Adjusting biaxial strain in the (001) plane to reach a target strain normal to the plane for MgSn5O6 (P4mm)

We sought the biaxial strain in the (001) plane at which the strain normal to the plane of MgSn5O6 (P4mm) reaches 0.9 %, within 0.2 %, using CHGNet 0.3.0+D3(BJ) calculations in the chgnet package. Runs are available at -1.5, -0.75, +0.75 and +1.5 % and at no other settings.

At -1.5 %, the calculated value is 1.7 %. Given that a crystal that is stretched in a plane usually gets thinner across it, and that the value found so far is too high, the search continues at +0.75 %. The result there is -1.0 %. A linear estimate based on the last two points places the target near -0.83 %. We therefore ran at -0.75 %, the closest setting available, and obtained 0.8 %. With the target of 0.9 % now matched within the tolerance, the search ends after three runs.